Using PBE+D3(BJ) in GPAW, we calculate the maximum gap near the Fermi level of 12 sulfur-doped crystals one by one until a value of 0.28 eV, within 0.03 eV, is found.

Values of distance to the site's neighbours for all candidates, known from earlier calculations, are collected in the table below.

| candidate | crystal structure | defect | mean distance to neighbours (Å) |
|---|---|---|---|
| SiPBr | Ima2 | S-doped, cell of 30 atoms | 2.1650 |
| MgBr2 | CdI2 type | S-doped, −0.5% biaxial strain in the (0001) plane, cell of 27 atoms | 2.4895 |
| Al2AsP | P-4m2 | S-doped, cell of 32 atoms | 2.4294 |
| InSe | P6_3/mmc | S-doped, cell of 32 atoms | 2.5514 |
| Ga2In2TeSe3 | P3m1 | S-doped, cell of 32 atoms | 2.5444 |
| NbCl4 | C2/m | S-doped, cell of 30 atoms | 2.3486 |
| Ga4Te3Se | P3m1 | S-doped, cell of 32 atoms | 2.4499 |
| As2Se3 | C2/m | S-doped, cell of 30 atoms | 2.5066 |
| WMo3TeSe7 | Cm | S-doped, cell of 24 atoms | 2.4094 |
| WMo2Se6 | Cm | S-doped, cell of 27 atoms | 2.4084 |
| HfSnSe4 | P-3m1 | S-doped, cell of 24 atoms | 2.5549 |
| SnSe2 | CdI2 type | S-doped, cell of 27 atoms | 2.6137 |

Earlier results for sulfur-doped crystals show that those with a larger distance to the site's neighbours mostly have a smaller maximum gap near the Fermi level. This guides the choice of candidates.

S-doped InSe is calculated first and gives a maximum gap near the Fermi level of 0.46 eV. To lower the result, we select S-doped HfSnSe4, with a larger distance to the site's neighbours of 2.5549 Å. Its value is 0.30 eV. This crystal meets the target, and no further candidates are examined.